The task is to find which of 9 crystals that contain strontium has an effective electron mass of 0.255 mₑ, within 0.020 mₑ. The effective electron mass is calculated for one candidate at a time, with revPBE in GPAW 26.7.0. Atomic positions and cells were relaxed beforehand with PBE.

The table shows the minimum direct gap for each candidate. These values were obtained in earlier calculations.

\begin{tabular}{lrr}
\hline
candidate & structure & minimum direct gap (eV) \\
\hline
Sr2ZrPbO6 & P4/mmm & 1.13 \\
SrHfAl2O6 & R32 & 3.75 \\
BaSrF4 & R-3m & 6.88 \\
BaSrMg4P4 & P-3m1 & 1.71 \\
RbSrLaWO6 & F-43m & 2.61 \\
SrAl2SnO6 & R32 & 0.75 \\
SrLaTlWO6 & F-43m & 2.52 \\
BaSrMg4As4 & P-3m1 & 1.48 \\
BaSrMg4Sb4 & P-3m1 & 1.48 \\
\hline
\end{tabular}

Within crystals that contain strontium, the effective electron mass is mostly larger where the minimum direct gap is larger. This rule from earlier results directs the search.

The search starts with SrLaTlWO6. The result is 0.664 mₑ.

The target is lower than this. A smaller minimum direct gap is needed. SrAl2SnO6, with 0.75 eV, yields 0.257 mₑ.

The tolerance is met. The search ends after two runs.